This search runs through 13 crystals that contain zirconium, one calculation at a time, until one has a maximum zone-centre phonon frequency without LO shift of 551.4 cm⁻¹, within 20.0 cm⁻¹. All calculations use PET-OMat-S in UPET 0.3.1.

Earlier calculations already provide the volume per atom of each candidate, as listed below.

```
candidate   structure  volume per atom (Å³)
ZrTaNb4N6        C2/m                11.209
Zr2VIr3Si3       Amm2                15.470
ZrTaNbN3         Imm2                11.329
Zr4H5           P-42m                11.850
ZrC            P6_3mc                15.389
ZrTiSiGe         Pmmm                17.197
ZrWSe8           P422                23.048
ZrV2C3         I4/mmm                10.490
Zr4SiGe3         Pmm2                21.375
ZrNiGe         P6_3mc                16.078
ZrTaNb2N4        P4mm                11.243
Zr4Co4Sb3P      P-43m                18.037
SrZrGa4Pd4       P4mm                18.964
```

In earlier results for crystals that contain zirconium, the volume per atom and the maximum zone-centre phonon frequency without LO shift have mostly moved in opposite directions, so that a larger volume per atom meant a lower maximum zone-centre phonon frequency without LO shift. The search follows this trend.

For ZrTaNb2N4, tried first, the maximum zone-centre phonon frequency without LO shift is 571.8 cm⁻¹.

The result is above the target. Turning to a crystal with a larger volume per atom, we pick ZrTaNbN3 (11.329 Å³) and get 560.4 cm⁻¹.

The value now falls within the accepted range around the target, so this is the crystal the search was after.